Using PBEsol in Quantum ESPRESSO, we look for the thickness of a hydrogen-capped film with (10-11) faces at which the ionisation energy of C (R-3) comes to 3.83 eV, with a tolerance of 0.04 eV. Our runs are limited to the settings 3.9, 7.1, 10.2 and 13.4 Å.

The first run, at 7.1 Å, gives 4.12 eV. The value lies above the target. Since a single run does not tell us the direction, we try 3.9 Å next and obtain 4.62 eV. We are moving away from the target, so the next run uses 10.2 Å, on the other side, and gives 3.93 eV. We keep the direction of the last step and go further, to 13.4 Å, where we get 3.84 eV. The search stops here, with four runs in total, because this value matches 3.83 eV closely enough.

To keep track of the steps, the table below sets out every run in the order in which it happens.

| thickness (Å) | ionisation energy (eV) |
|---|---|
| 7.1 | 4.12 |
| 3.9 | 4.62 |
| 10.2 | 3.93 |
| 13.4 | 3.84 |